The question here is at which share of Hf replaced by Zr the lattice parameter c of HfO2 (P2_1/c) reaches 5.259 Å, within 0.003 Å. I answered it with PBEsol calculations in VASP. The calculations can only be done at 0, 25, 50, 75 and 100 %.

A first run is made at 75 %. It gives 5.283 Å. The result is above the target. With only one run, the direction is not yet known. A second run at 100 % gives 5.297 Å. I drew a straight line through the last two results. It meets the target at about 32 %. The nearest setting is 25 %, which gives 5.258 Å. The target of 5.259 Å is met within the tolerance. The search took three runs.